Data on Cd2TeSe (P3m1): biaxial strain in the (0001) plane and the resulting volume per atom

At which biaxial strain in the (0001) plane does the volume per atom of Cd2TeSe (P3m1) come to 33.31 Å³, within 0.05 Å³? Calculations with PBE in VASP are used to answer this. Calculations are available only at the following settings: 0, +0.8, +1.6 and +2.4 %.

Starting at +1.6 %, the result is 33.63 Å³.

The next run uses +0.8 % and gives 33.31 Å³. This choice follows from the value so far being too high, since stretching a crystal usually gives it more volume.

As this falls within the tolerance, the search is complete.